Screening crystals that contain tin for a chosen value of minimum direct gap

Which of the 10 crystals that contain tin has a minimum direct gap of 2.76 eV, within 0.09 eV? We calculate the minimum direct gap of one candidate after another with r2SCAN in VASP. The calculations use crystal structures that had already been relaxed with another method, PBE. What we know beforehand is the mean atomic mass of every candidate, listed here:

```
candidate  structure  mean atomic mass (u)
CdSnO3          C2/m                  55.8
Cs2SnI6        Fm-3m                 127.3
Si7Sn          P-43m                  39.4
SiGeSn2O8         Pm                  38.8
HfSnC2          P3m1                  80.3
SnSiO4         F-43m                  35.1
Si2GeSnO8       Cmm2                  31.3
ZrSn3O8        P-4m2                  47.9
Si10GeSn          Cm                  39.3
CsRbSn2I6     P4/mmm                 121.7
```

For crystals that contain tin, earlier results indicate that the mean atomic mass and the minimum direct gap mostly move in opposite directions, with a higher mean atomic mass going with a smaller minimum direct gap. We let this guide the search. Cs2SnI6 is calculated first, and its minimum direct gap is 0.48 eV. That is too low, so the next candidate should have a lower mean atomic mass: ZrSn3O8, with 47.9 u, which gives 2.71 eV. This is the crystal we were looking for, so the search ends here after two runs.